This search looks for a change in volume per atom of 7.970 %, within 0.400 %, among 10 point defects in crystals that contain oxygen, calculating one candidate at a time with B3LYP in the unnamed plane-wave code. From earlier calculations, the candidates have the following distances to the site's neighbours:

```
candidate  crystal structure                      defect  mean distance to neighbours (Å)
In2Ge2O7               Fd-3m  Si-doped, cell of 44 atoms                           1.8071
Al4Bi2O9                Pbam   S-doped, cell of 30 atoms                           2.3160
SnO2                    Pa-3  Ge-doped, cell of 48 atoms                           1.9663
Sr2GeO4                 Ama2   Y-doped, cell of 28 atoms                           2.2290
SrSc2O4                 Cmcm  Pb-doped, cell of 42 atoms                           2.3508
Ca3SnO                 Pm-3m  Ge-doped, cell of 40 atoms                           3.3946
GaInO3              P6_3/mmc                    7.14% Al                           1.8873
MgGeO3                   R-3  Na-doped, cell of 40 atoms                           2.2487
TiO2                    Pnma   W-doped, cell of 24 atoms                           2.0159
Ca3SiO                  Imma                       25% S                           2.6841
```

The choice draws on earlier results for point defects in crystals that contain oxygen: there, a larger distance to the site's neighbours usually comes with a larger change in volume per atom. First calculated is Na-doped MgGeO3: 1.738 %. Too low, so the search moves to a larger distance to the site's neighbours and takes Ca3SiO with 25% S (2.6841 Å), which yields 9.503 %. Since the result lies above the target, Pb-doped SrSc2O4 comes next, with a smaller distance to the site's neighbours of 2.3508 Å. Its value is 2.377 %. The search closes here. From the results and the rule used to pick candidates, the wanted distance to the site's neighbours lies between 2.3508 Å and 2.6841 Å, and none of the untried crystals has a value in that range. Closest so far: Ca3SiO with 25% S, with 9.503 %.